Among 13 crystals that contain vanadium, which one reaches a formation energy of -1.05 eV/atom, within 0.05 eV/atom? Calculations with r2SCAN in GPAW go through them one at a time. Earlier calculations already give the volume per atom of each candidate:

<table>
<tr><th>candidate</th><th>volume per atom (Å³)</th></tr>
<tr><td>VWSi2C4 (P3m1)</td><td>11.169</td></tr>
<tr><td>NbVN2 (Pmm2)</td><td>9.747</td></tr>
<tr><td>ZrHfV2Si4 (Pmm2)</td><td>15.715</td></tr>
<tr><td>TiVCN (R3m)</td><td>9.315</td></tr>
<tr><td>VTl3Se4 (I-43m)</td><td>29.751</td></tr>
<tr><td>TaNb3VN5 (Cm)</td><td>10.410</td></tr>
<tr><td>VMoSiGe3 (Cm)</td><td>14.349</td></tr>
<tr><td>VMoGe3As (Cm)</td><td>14.892</td></tr>
<tr><td>V2WN3 (P-62c)</td><td>9.113</td></tr>
<tr><td>VGe2B (P3m1)</td><td>15.278</td></tr>
<tr><td>TaVC (P3m1)</td><td>12.412</td></tr>
<tr><td>TaVNi6 (Pmm2)</td><td>11.513</td></tr>
<tr><td>NbVC2 (Fd-3m)</td><td>10.125</td></tr>
</table>

Previous results for crystals that contain vanadium point to a simple pattern. Where the volume per atom is larger, the formation energy is mostly higher as well, and the search follows that. The first candidate is VTl3Se4, with a formation energy of -0.66 eV/atom. Too high, so the next pick has a smaller volume per atom. That is VGe2B, at 15.278 Å³, and it comes out at 0.33 eV/atom. Here the rule of thumb fails: VGe2B lands further from the target. Volume per atom is clearly only part of the picture. The search continues. A smaller volume per atom is sought because the last value is too high. The candidate V2WN3 (9.113 Å³) is taken and gives -1.03 eV/atom. That is a match, which ends the search after three runs.